We have 11 crystals of space group R-3m that contain nitrogen. We look for one with a density of 6.821 g/cm³, within 0.200 g/cm³. Each candidate is calculated separately with PET-MAD-S 1.6, using UPET. The mean atomic mass of each candidate is already known. It is listed below.

| candidate | mean atomic mass (u) |
|---|---|
| Si5GeN8 | 23 |
| Zr2Nb2C3N | 52 |
| Ga3AlN4 | 37 |
| Sc5Al2N7 | 27 |
| ZrHf4N5 | 88 |
| CaCN2 | 20 |
| Zr2CN | 52 |
| Li5NCl2 | 15 |
| TiSiN2 | 26 |
| Si2CN | 21 |
| Sr2NCl | 56 |

Among crystals of space group R-3m that contain nitrogen, a higher mean atomic mass mostly goes with a higher density. This is known from earlier results, and it guides our choice.

For ZrHf4N5, the first candidate, we get 12.381 g/cm³.

The value is above the target. The next candidate should have a lower mean atomic mass. We take Zr2Nb2C3N, whose mean atomic mass is 52 u. The result is 7.225 g/cm³.

Too high. We move to a lower mean atomic mass and choose Sc5Al2N7 (27 u). This gives 4.298 g/cm³.

The value falls short of the target. Next is Ga3AlN4, with a higher mean atomic mass, namely 37 u. The calculation gives 6.679 g/cm³.

This crystal meets the target of 6.821 g/cm³. We stop after four runs.